Matching a required net spin moment per atom within crystals that contain gadolinium

The net spin moment per atom of 9 crystals that contain gadolinium is calculated one candidate at a time, with PBE in VASP, until one reaches 2.29 μB within 0.08 μB.

Values of the mean nearest-neighbour distance, taken from earlier calculations, are listed for all candidates.

| candidate | structure | mean nearest-neighbour distance (Å) |
|---|---|---|
| GdBi | rock salt | 3.20 |
| LaGdCu2O4 | C2/m | 1.96 |
| Gd3AlB | Pm-3m | 2.73 |
| GdAlHg | P6_3/mmc | 2.90 |
| Gd2AlCo2As | P4mm | 2.60 |
| GdGaO3 | C2/m | 2.04 |
| Gd2Se2S | P-6m2 | 2.80 |
| GdMn2Ge2 | I4/mmm | 2.56 |
| LaGd3S6 | P3m1 | 2.79 |

Earlier results for crystals that contain gadolinium show that a larger mean nearest-neighbour distance mostly goes with a larger net spin moment per atom. This guides the choice of candidates.

1. First candidate: Gd3AlB. Its net spin moment per atom comes out as 4.34 μB.
2. The value lies above the target, so LaGdCu2O4 is chosen for its smaller mean nearest-neighbour distance, 1.96 Å. It yields 0.88 μB.
3. The value falls short of the target, so the next candidate has a larger mean nearest-neighbour distance. GdMn2Ge2, at 2.56 Å, gives 2.21 μB.

This is within the tolerance, and the search stops at this crystal after three runs.